Which of the 9 crystals that contain barium has an effective hole mass of 0.50 mₑ, to within 0.04 mₑ? Calculations with LDA in SIESTA 5.4.2 answer this, taking one candidate at a time. Earlier calculations give the following values of band gap for the candidates.

\begin{tabular}{lrr}
\hline
candidate & structure & band gap (eV) \\
\hline
BaCa3Zr4O12 & P-42m & 3.692 \\
BaTe & rock salt & 1.771 \\
Ba2ZrHfO6 & Fm-3m & 3.253 \\
BaNaP & P-62m & 0.694 \\
Ba3Y2O5F2 & I4/mmm & 3.638 \\
Ba3SrCl8 & Pm-3m & 5.290 \\
Ba3SrTa2O9 & P-3m1 & 3.311 \\
Ba3Na3BiP2 & P-6 & 0.453 \\
Ba2TiPbO6 & Fm-3m & 1.416 \\
\hline
\end{tabular}

Among crystals that contain barium, a larger band gap has in earlier results mostly gone with a larger effective hole mass. The choice of candidates follows this rule.

BaTe is calculated first. Its effective hole mass is 0.33 mₑ.

The result falls short of the target. The next candidate has a larger band gap: Ba3SrTa2O9 (3.311 eV), giving 1.48 mₑ.

Since the value lies above the target, Ba2ZrHfO6 is chosen for its smaller band gap of 3.253 eV. It yields 1.16 mₑ.

The search ends without a result. From the results so far and the rule that guided the search, the wanted crystal should have a band gap between 1.771 eV and 3.253 eV. No untried candidate lies in this range. The closest result is that of BaTe, 0.33 mₑ.